Among 12 crystals that contain tin, one is to be found whose mean nearest-neighbour distance equals 2.4626 Å within a tolerance of 0.0400 Å. The candidates are calculated one after another, with PET-MAD-S 1.6 in UPET 0.3.1. The search is guided by the mean atomic mass, which is known for each candidate and given in the table below.

| candidate | structure | mean atomic mass (u) |
|---|---|---|
| Ti12In2TlSn | P-6m2 | 70 |
| SiGe2Sn | C2/m | 73 |
| GeSn3F8 | C2 | 48 |
| Hf3SnO8 | Pmm2 | 65 |
| SnPb3 | P-4m2 | 185 |
| Sn3As4 | P6_3/m | 94 |
| In7Sn | P-6m2 | 115 |
| HfSiGe3SnN8 | Pm | 47 |
| NbSiGe2Sn2C2 | P3m1 | 66 |
| Cd4SiSnO8 | I-4 | 52 |
| NiCu2Sn | Pmmn | 76 |
| LaPt2GeSn | Pmm2 | 144 |

Earlier results for crystals that contain tin show that those with a higher mean atomic mass mostly have a larger mean nearest-neighbour distance. This is used to guide the choice of the next candidate.

The search is begun with Hf3SnO8, for which 2.0368 Å is obtained. Since the result falls short of the target, the next candidate should have a higher mean atomic mass. Sn3As4 is chosen (94 u), and 2.6344 Å is obtained. A straight-line estimate gives a mean atomic mass of approximately 86 u for the target. Of the candidates left, NiCu2Sn lies nearest, at 76 u, and a value of 2.5933 Å is found. A value above the target calls for a crystal with a lower mean atomic mass. The choice falls on NbSiGe2Sn2C2 (66 u), which yields 2.1568 Å. From a linear estimate based on the last two results, the target should be met at a mean atomic mass near 73 u. The closest candidate left is SiGe2Sn, with 73 u, for which 2.4595 Å is obtained. This meets the target: SiGe2Sn gives 2.4595 Å.